**A search among films with (010) faces that contain gold for a prescribed work function**

Which of 11 films with (010) faces that contain gold has a work function of 4.829 eV, within 0.080 eV? The candidates are calculated one by one with PBEsol in Quantum ESPRESSO 7.5. For each candidate, the mean nearest-neighbour distance has been obtained in earlier calculations. These values are as follows.

```
candidate	crystal structure	film	mean nearest-neighbour distance (Å)
Ca3Au(010)	Pnma	9.7 Å	2.9818
AgAu2(010)	Immm	8.2 Å	2.8371
LaAu(010)	Cmcm	22.7 Å	3.0964
Cu2AuSn(010)	Cmcm	9.6 Å	2.6449
AuSe(010)	C2/m	5.6 Å	2.4622
AuSn4(010)	Ccce	11.8 Å	2.8337
CuAuSn2(010)	Imm2	10.5 Å	2.6315
Au3Pt(010)	C2/m	7.1 Å	2.7418
AuPdSn8(010)	C222	5.8 Å	2.7525
In2Au3Sb(010)	C2/m	7.9 Å	2.8408
La2AuPt(010)	Amm2	5.9 Å	2.9284
```

Within films with (010) faces that contain gold, earlier results show a smaller work function mostly accompanying a larger mean nearest-neighbour distance, which guides the selection.

For AuPdSn8(010), the first candidate, the calculated work function is 4.174 eV. Since the value is too low, a candidate with a smaller mean nearest-neighbour distance follows, namely CuAuSn2(010) with 2.6315 Å. The calculation gives 4.523 eV. A straight line through the last two results puts the target at a mean nearest-neighbour distance of about 2.5254 Å. Of those left, AuSe(010) comes nearest (2.4622 Å), and it gives 4.834 eV. The result matches the target of 4.829 eV, so this is the crystal that was looked for.